The task is to tune the biaxial strain in the (001) plane for In2Cu3Ag (Amm2) until its density is 9.46 g/cm³, give or take 0.01 g/cm³. Each run is a PBEsol calculation in VASP. Only -1.2, 0, +1.2 and +2.4 % can be used as settings.

We start at 0 %. The result is 9.39 g/cm³.

The current result is too low. We know that stretching a crystal usually lowers its density. So we move to -1.2 %. The result there is 9.46 g/cm³. Close enough. The search stops after two runs.